This search looks among 8 crystals of space group Pm for one with a band gap of 2.59 eV, within 0.06 eV. Candidates are calculated one by one with PBE0 in PySCF 2.15.1. Relaxation of the structures was done earlier, with PBEsol.

The table below gives the mean atomic mass of each candidate, which is already known.

```json
[
  {"candidate": "Cd4SeS3", "mean atomic mass (u)": 78.1},
  {"candidate": "AlIn3As2P2", "mean atomic mass (u)": 72.9},
  {"candidate": "SbAs3", "mean atomic mass (u)": 86.6},
  {"candidate": "Al3InAs2P2", "mean atomic mass (u)": 50.9},
  {"candidate": "Zn3CdS4", "mean atomic mass (u)": 54.6},
  {"candidate": "Zn4SeS3", "mean atomic mass (u)": 54.6},
  {"candidate": "AlInAsP", "mean atomic mass (u)": 61.9},
  {"candidate": "Al3InAs3P", "mean atomic mass (u)": 56.4}
]
```

We choose candidates using a trend in earlier results for crystals of space group Pm. In these, the band gap is mostly smaller when the mean atomic mass is higher.

First, Zn3CdS4 is calculated. The result is 3.45 eV. Since the value is too high, we move to a higher mean atomic mass. The candidate is AlInAsP (61.9 u), which gives 2.56 eV. The result is close enough to the target of 2.59 eV. This crystal is the answer, found after two runs.